# Finding the pressure at which CaWO3 (cubic perovskite) reaches a target density

For CaWO3 (cubic perovskite), which pressure brings the density to 7.546 g/cm³, within 0.010 g/cm³? We calculate it with PBEsol, using VASP 6.6.1. Any run has to use one of 0, 2, 4 and 6 GPa. Settings in between are not available.

Run one, at 0 GPa: 7.407 g/cm³. So far the result is too low. The physics helps here: pressure raises the density. Following that, we run 2 GPa and obtain 7.475 g/cm³. Drawing a line through the last two points puts the target near 4.1 GPa. We take 4 GPa, the closest option, and get 7.541 g/cm³. That is inside the tolerance. No further runs are needed.